The target is a density of 7.620 g/cm³ for TiNiMo2Ge8 (Pm), within 0.020 g/cm³, and the setting to be found is the biaxial strain in the (010) plane. All runs use PBE in VASP. Runs are possible at -3, -2, -1 and 0 % and at no other setting.

The search begins at −1 %. The result is 7.571 g/cm³. With the result too low, the choice of the next setting follows from the fact that stretching a crystal usually lowers its density. Running −3 % gives 7.765 g/cm³. The target lies between the results at −3 % and −1 %, so the next run is at −2 %, between them. It gives 7.668 g/cm³. No available setting meets the tolerance. The target of 7.620 g/cm³ lies between the results for the neighbouring settings −2 % and −1 %, but neither result is close enough. The nearer one is −2 %, at 7.668 g/cm³. A straight line between the two results reaches 7.620 g/cm³ at about −1.5 %.